We ask at which strain along [100] under uniaxial stress the transverse strain of Ti2N (rutile) reaches -0.79 %, within 0.10 %, and answer with LDA calculations in SIESTA. Here the calculation accepts only a few settings, namely -3, -1.5, +1.5 and +3 %.

At -1.5 %, our first run yields 0.51 %.

The value so far is too high. Since a crystal that is stretched in one direction usually shrinks across it, we move to +3 %, which gives -1.04 %.

The results at -1.5 % and +3 % enclose the target. A run at +1.5 %, between them, gives -0.51 %.

Settings +1.5 % and +3 % are neighbours, and their results bracket -0.79 %. Neither result is close enough. We report +3 % as the closest, at -1.04 %, and a linear interpolation puts the target near +2.3 %.